Tuning the band gap of S (R-3) by pressure

At which pressure does the band gap of S (R-3) come to 3.31 eV, within 0.02 eV? Calculations with HSE06+D3 in VASP answer this. Runs are available only at the following settings: 0, 0.5, 1 and 2 GPa.

The first calculation is done at 2 GPa and comes out at 3.10 eV.

A first run at the edge of the range gave too low a value. There is nothing further out to try, so the search moves inward to 0.5 GPa, which yields 3.31 eV. The result lies within the tolerance, and the search is finished.